At what pressure does the maximum zone-centre phonon frequency without LO shift of Sn (I4_1/amd) reach 124.40 cm⁻¹, to within 1.00 cm⁻¹? We answer this with calculations using PET-MAD-S 1.6 in UPET 0.3.1. The choice is restricted to 0, 1.5, 3 and 4.5 GPa, since these are the only settings at which a run can be made.

The first run, at 0 GPa, gives 115.66 cm⁻¹. An extreme setting was used first, and it produced a value below what we want. The search can only go one way from there. The next run, with 1.5 GPa, gives 124.30 cm⁻¹. This meets the tolerance, and no further runs are needed.